Matching a required Fermi velocity within a set of crystals that contain zirconium

The task was to find which of 10 crystals that contain zirconium has a Fermi velocity of 2.73 ×10⁵ m/s, within 0.20 ×10⁵ m/s. The Fermi velocity was calculated for one candidate at a time with WC in Quantum ESPRESSO. Before these calculations, all structures were relaxed with PBE.

The mean atomic mass of each candidate was already known and is listed below.

```
candidate  structure  mean atomic mass (u)
ZrHfCN           R3m                  73.9
ZrNbCN           R3m                  52.5
ZrTiN2          R-3m                  41.8
ZrTaCN           R3m                  74.5
ZrWN2           R-3m                  75.8
ZrWN2         P4/mmm                  75.8
Zr2SiGe         Pmmm                  70.8
Zr2HfIn      Heusler                 118.9
ZrMoCN           R3m                  53.3
Zr2HfGa      Heusler                 107.7
```

The candidates were ordered using a trend found in earlier results for crystals that contain zirconium: those with a higher mean atomic mass mostly had a lower Fermi velocity.

1. ZrTaCN was calculated first. Its Fermi velocity came out at 7.31 ×10⁵ m/s.
2. Too high. The next candidate, Zr2HfGa, had a higher mean atomic mass (107.7 u) and gave 2.62 ×10⁵ m/s.

This crystal satisfied the criterion, and the search was closed.